This search concerns NiCu (P4/mmm). We want the biaxial strain in the (001) plane at which its minimum optical phonon frequency is 192.3 cm⁻¹, within 0.6 cm⁻¹. All runs use PBEsol in VASP 6.6.1. You can run the calculation at -2.4, -1.6, -0.8 and 0 %, but at no other setting.

We start at -0.8 %. The result is 196.8 cm⁻¹. Too high. With only one run, the direction is unknown. So we try -2.4 % next and get 190.4 cm⁻¹. A linear estimate from the last two runs gives about -1.92 %. The nearest setting available is -1.6 %. There we get 193.6 cm⁻¹. The closest result is 193.6 cm⁻¹, from -1.6 %. It is still outside the tolerance. The target 192.3 cm⁻¹ lies between the results for the neighbours -2.4 % and -1.6 %. A straight line between these results crosses the target at about -1.92 %.